The search covers 10 silicon-doped crystals that contain nitrogen. Substitution energy is calculated successively with PBEsol in VASP 6.6.1 until a value within 0.1 eV of -0.7 eV is found. For each candidate, the change in volume per atom from earlier calculations is listed below.

| candidate | crystal structure | defect | change in volume (%) |
|---|---|---|---|
| B3PN2 | P3m1 | Si-doped, cell of 24 atoms | -0.39 |
| Al2PN | R-3m | Si-doped, cell of 28 atoms | 7.58 |
| AlBN2 | P3m1 | Si-doped, −1% biaxial strain in the (0001) plane, cell of 36 atoms | 1.24 |
| AlGa5PN5 | R3 | Si-doped, cell of 24 atoms | -0.06 |
| TiMoCN | P3m1 | Si-doped, cell of 32 atoms | 3.40 |
| In5BP2N4 | P3m1 | Si-doped, cell of 36 atoms | -2.05 |
| Sc2AlN3 | P-3m1 | Si-doped, cell of 24 atoms | -1.43 |
| AlGa2AsN2 | P3m1 | Si-doped, cell of 24 atoms | 5.78 |
| Al3P2N | C222 | Si-doped, cell of 24 atoms | 6.33 |
| Ga5InN6 | R3 | Si-doped, cell of 24 atoms | -0.48 |

Earlier results for silicon-doped crystals that contain nitrogen show that those with a larger change in volume per atom mostly have a higher substitution energy. This guides the choice of candidates. The search starts with Si-doped Al3P2N, which gives 3.2 eV. The value is too high. Si-doped Sc2AlN3, whose change in volume per atom is smaller at -1.43 %, is calculated next and gives 1.3 eV. Above target. A candidate with a smaller change in volume per atom is taken: Si-doped In5BP2N4, change in volume per atom = -2.05 %, giving -0.9 eV. Status: no match. Expected change in volume per atom range, from the results so far and the search rule: -2.05 % to -1.43 %. Untried candidates in that range: none. Closest result: Si-doped In5BP2N4, with -0.9 eV.